Which of these 14 crystals that contain vanadium reaches a formation energy of −1.23 eV/atom within 0.10 eV/atom? Running them in turn with PBEsol in VASP 6.6.1. Table of candidates with their known mean atomic mass:

```
candidate          mean atomic mass (u)
VSnN2F2 (Pm)                       39.3
ZrV3 (Fm-3m)                       61.0
NbVB4 (Immm)                       31.2
Ta2V3CN4 (Amm2)                    58.3
ScVGe4 (F222)                      64.4
VWC2 (P-3m1)                       64.7
Sc3V3N8 (P-6)                      28.6
Ti2VWO8 (Cmm2)                     38.2
Ti2NbVSi4 (Pmm2)                   44.0
V5In (Cmmm)                        61.6
VMoSi3Ge (Amm2)                    50.6
VTlF8 (Amm2)                       40.7
VPd3 (Cu3Au type)                  92.6
BaSrHfVO6 (F-43m)                  55.0
```

Earlier results on crystals that contain vanadium: mean atomic mass and formation energy mostly rise together. A higher mean atomic mass usually means a higher formation energy. This guides which candidate to try. VMoSi3Ge first. Result: −0.45 eV/atom. Over target, so lower mean atomic mass next. Candidate VSnN2F2, mean atomic mass 39.3 u. Result: −1.23 eV/atom. The crystal we looked for is found. The search ends.